# Searching among crystals of two elements for a given density

One at a time, candidates from 12 crystals of two elements are calculated with TPSS in VASP, until one shows a density of 7.96 g/cm³ within 0.10 g/cm³.

The candidates and their known mean atomic mass are as follows:

| candidate | mean atomic mass (u) |
|---|---|
| NiO (zinc blende) | 37.35 |
| BaHg (CsCl type) | 168.96 |
| FeO (rock salt) | 35.92 |
| PdTe (WC type) | 117.01 |
| PtTe (zinc blende) | 161.34 |
| BAs (zinc blende) | 42.87 |
| EuO2 (fluorite) | 61.32 |
| PbSe (rock salt) | 143.09 |
| CdSe (zinc blende) | 95.69 |
| PbTe (rock salt) | 167.40 |
| GaAs (wurtzite) | 72.32 |
| NdTe (rock salt) | 135.92 |

Among crystals of two elements, a higher mean atomic mass has mostly gone with a higher density in earlier results, and the search uses this as a guide.

The search starts with GaAs, whose density comes out as 5.17 g/cm³. The value falls short of the target. Next is PbTe, which has a higher mean atomic mass (167.40 u), and it gives 7.93 g/cm³. That matches the target of 7.96 g/cm³, and the search stops with this crystal.